Finding the biaxial strain in the (100) plane that gives ZnCdTeSe (Pmm2) the wanted density

The goal is to find the biaxial strain in the (100) plane at which the density for ZnCdTeSe (Pmm2) comes to 5.721 g/cm³, within 0.009 g/cm³. I ran Stillinger-Weber calculations in LAMMPS at several settings. Keep in mind that runs are only possible at -2.4, -1.6, -0.8 and 0 %, so the answer has to be one of those settings.

First run: -1.6 %, giving 5.793 g/cm³.

The value so far is too high. Since stretching a crystal usually lowers its density, the next setting to try is -0.8 %, which gave 5.744 g/cm³.

That moved the right way but not far enough, so the next run is further on, at 0 %. It gives 5.697 g/cm³.

That's where the search stops, with no setting inside the tolerance. The target, 5.721 g/cm³, lies between what -0.8 % and 0 % give, and those two are neighbours. -0.8 % is the closer of the pair at 5.744 g/cm³, and linear interpolation puts the crossing near -0.41 %.